The question is which of 8 films that contain potassium has an electron affinity of 2.867 eV, within 0.090 eV. The electron affinity is calculated for one candidate at a time with LDA in VASP. For each candidate we already have the band gap from earlier calculations:

```
candidate       crystal structure                   film  band gap (eV)
CsKO(110)            half-Heusler                  9.3 Å            1.1
KNaH2(110)                 P4/mmm                 15.4 Å            2.4
KLiNb2O6(0001)                  –  9 Å, K at the surface            3.2
K3Sb(110)                   Fm-3m                  8.7 Å            0.2
K2PtS2(010)                  Immm                  6.9 Å            1.3
KMo3S3(0001)               P6_3/m                  8.8 Å            0.2
K2Se3(110)                 Cmc2_1                 17.9 Å            0.8
K2BrCl(10-10)                R-3m                  7.6 Å            2.6
```

To choose the next candidate, it helps that for films that contain potassium a larger band gap has mostly gone with a smaller electron affinity in earlier results. For the first calculation I took KMo3S3(0001). The result is 4.502 eV. The value is above the target. A crystal with a larger band gap is needed, so I took K2PtS2(010) (band gap of 1.3 eV), and it gives 2.803 eV. So this is the one, and the search ends after two runs.